Finding the biaxial strain in the (001) plane at which Si2GeSnO8 (P2/m) reaches a target density

The aim is to find the biaxial strain in the (001) plane at which Si2GeSnO8 (P2/m) has a density of 5.647 g/cm³, within 0.010 g/cm³. Each run is a rigid-ion Morse calculation in LAMMPS 22 Jul 2025. Calculations are limited to -2.4, -1.2, 0, +1.2 and +2.4 %.

Run 1, at 0 %: 5.499 g/cm³. The current value is too low. Since stretching a crystal usually lowers its density, the next run uses -1.2 %, which gives 5.573 g/cm³. A straight line through the last two runs reaches the target at about -2.4 %. The nearest available setting is -2.4 %, which gives 5.648 g/cm³. This matches the target within tolerance. Three runs in total.